### Share of As replaced by Bi as a means to set the density of states near the Fermi level of NiAsP (Pca2_1)

We determine, with AM05 in VASP 6.6.1, the share of As replaced by Bi at which NiAsP (Pca2_1) attains a density of states near the Fermi level of 0.459 states/eV per atom to within 0.010 states/eV per atom. Structures were relaxed beforehand with PBEsol. Calculations are available only at 0, 25, 50, 75 and 100 %.

At 50 %, the result is 0.367 states/eV per atom. Too low, but the trend is not yet known. A second run at 0 % yields 0.242 states/eV per atom. Reversing direction to 75 % yields 0.417 states/eV per atom. Linear estimation puts the target at about 93 %. The nearest setting available is 100 %, giving 0.465 states/eV per atom. This meets the target of 0.459 states/eV per atom within tolerance, ending the search after four runs.